The aim is to find which of 11 crystals of space group P2_1/c has a minimum direct gap of 1.654 eV, within 0.200 eV. The minimum direct gap is calculated with HSE06 in VASP 6.6.1, one candidate at a time. All structures had first been relaxed using r2SCAN, and these calculations start from the relaxed geometries.

The mean atomic mass of each candidate is already known and is listed in the table below.

| candidate | mean atomic mass (u) |
|---|---|
| MnHO2 | 21.99 |
| SnSiO4 | 35.13 |
| ScTaO4 | 48.32 |
| LuScAl2Se6 | 74.77 |
| IrAs2 | 114.02 |
| LuScAl2O6 | 36.99 |
| ScOF | 26.65 |
| TaNO | 70.32 |
| LuScAl2S6 | 46.62 |
| Na3YF6 | 27.19 |
| Ba2Bi2O5 | 85.85 |

In earlier results for crystals of space group P2_1/c, those with a higher mean atomic mass mostly had a smaller minimum direct gap. The search relies on this trend when choosing candidates. The calculation for TaNO, the first candidate, gives 3.331 eV. This is too high, so the next candidate should have a higher mean atomic mass: Ba2Bi2O5, with 85.85 u. It gives 3.016 eV. The result lies above the target, so the search turns to IrAs2, whose mean atomic mass of 114.02 u is higher. Its calculated value is 1.567 eV. With 1.567 eV, IrAs2 meets the target of 1.654 eV, after three runs in all.